**Search for the biaxial strain in the (001) plane that gives LuNiBi (half-Heusler) a target mean nearest-neighbour distance**

The question is at which biaxial strain in the (001) plane the mean nearest-neighbour distance of LuNiBi (half-Heusler) reaches 2.728 Å, within 0.001 Å. Calculations with MACE-MPA-0+D3(BJ) in MACE answer it. Runs are possible only at the following settings: -1.5, -1, -0.5 and 0 %.

The first setting is 0 %. It yields 2.739 Å. Status: the value is too high. Known relation: stretching a crystal usually moves its atoms apart. Next setting: −1 %. Result: 2.728 Å. This matches the target of 2.728 Å closely enough. The search ends.